For ZnPdPb8 (C222), the biaxial strain in the (010) plane is sought at which the density equals 10.85 g/cm³ to within 0.01 g/cm³. Each run uses PET-OMAD-S in UPET 0.3.1. Calculations are available only at 0, +0.8, +1.6 and +2.4 %.

At 0 %, the first run yields 11.00 g/cm³. The value so far is too high. Since stretching a crystal usually lowers its density, the next setting is +0.8 %, which gives 10.92 g/cm³. From a linear estimate through the last two points, the target lies at about +1.50 %. The run at the nearest available setting, +1.6 %, gives 10.85 g/cm³. This meets the target of 10.85 g/cm³ within the tolerance, and no further runs are needed.

The table below lists all runs described above, in the order in which they were performed.

```
strain (%),density (g/cm³)
0,11.00
0.8,10.92
1.6,10.85
```